# Selecting from crystals that contain indium by estimated Vickers hardness

Of 11 crystals that contain indium, the aim was to identify one with an estimated Vickers hardness of 4.6 GPa, to within 0.1 GPa. The estimated Vickers hardness was obtained with PBEsol in VASP, candidate by candidate.

For each candidate, the bulk modulus from earlier calculations is collected in the table below.

| candidate | bulk modulus (GPa) |
|---|---|
| Ga3In2Sb5 (I-4m2) | 47.4 |
| GaIn2SbAs2 (Cm) | 53.8 |
| In2AsP (I-42d) | 60.7 |
| AlIn2Sb2As (I-4m2) | 49.9 |
| Al3InAs2N2 (P-4m2) | 110.1 |
| GaIn5As3P3 (P3m1) | 61.6 |
| Al3Ga2InSb6 (P3m1) | 50.5 |
| Al2GaIn2As5 (R3m) | 63.9 |
| AlGaIn4N6 (Cm) | 154.0 |
| AlIn3As3P (Amm2) | 62.3 |
| AlGa2In3P6 (Pm) | 75.2 |

For crystals that contain indium, a higher bulk modulus had mostly coincided with a higher estimated Vickers hardness in earlier results, so candidates were selected with this in mind. The first candidate was Al3InAs2N2, whose estimated Vickers hardness came out as 7.5 GPa. This was too high, so a crystal with a lower bulk modulus was tried next: Al2GaIn2As5, with a bulk modulus of 63.9 GPa. It gave 5.1 GPa. The last two results, joined by a straight line, pointed to a bulk modulus of about 54.3 GPa. The nearest remaining candidate, GaIn2SbAs2 with 53.8 GPa, gave 4.2 GPa. From the last two results, a straight line suggested a bulk modulus of about 58.3 GPa. Among those left, In2AsP was nearest at 60.7 GPa, and its result was 4.4 GPa. A straight line through the last two results gave about 67.6 GPa for the bulk modulus at the target. The candidate left closest to this was AlIn3As3P, at 62.3 GPa, and it gave 4.6 GPa. This was the crystal that had been sought, and the search ended there.